Which of 10 films that contain silicon has a work function of 2.87 eV, within 0.05 eV? The work function is computed one candidate at a time with LDA in GPAW.

Here are the candidates with their mean nearest-neighbour distance, taken from earlier calculations:

| candidate | crystal structure | film | mean nearest-neighbour distance (Å) |
|---|---|---|---|
| SrSi(100) | Cmcm | 4.7 Å | 2.7031 |
| Na2AlSi2Sn(100) | – | 8 Å, Sn at the surface | 2.6879 |
| MoSi2(001) | I4/mmm | 15.6 Å | 2.5410 |
| IrSi2(111) | – | 10 Å, Si at the surface | 2.4155 |
| MoSiGe(100) | Pmn2_1 | 6.7 Å | 2.4855 |
| PtW3Si3Ge2(100) | – | 12 Å, Pt at the surface | 2.4963 |
| Ti2TaSi2Ge(010) | – | 8 Å, Ta at the surface | 2.5112 |
| Si2Ge5C(11-20) | P3m1 | 5.6 Å | 2.2056 |
| NiPdSiGe(010) | Pmn2_1 | 11.1 Å | 2.3355 |
| TiVSi4(010) | Amm2 | 5.1 Å | 2.4487 |

Earlier results for films that contain silicon show that a larger mean nearest-neighbour distance mostly goes with a smaller work function, which guides the choice here.

First up: PtW3Si3Ge2(100), giving 4.93 eV.

Since the value is too high, the next candidate is SrSi(100), whose mean nearest-neighbour distance is larger (2.7031 Å). Result: 2.84 eV.

This crystal fits, so the search stops.